Goal: find the biaxial strain in the plane normal to [001] that gives Cu3N (Pm-3m) a minimum direct gap of 0.64 eV, to within 0.01 eV. Method: PBEsol in the unnamed plane-wave code. The setting is limited to a fixed set. It can take 0, +1.2, +1.8, +2.4 and +3 %, and nothing in between.

The search begins at +1.8 %, where the value is 0.61 eV.

This is too low. One run does not show which way to go. So a second run is made at 0 %. It gives 0.55 eV.

That moved away from the target. We turn around and try +2.4 %. The result is 0.62 eV.

From the last two runs, a linear estimate gives about +3.09 %. The closest setting we can use is +3 %. This gives 0.64 eV.

Close enough. The search stops after four runs.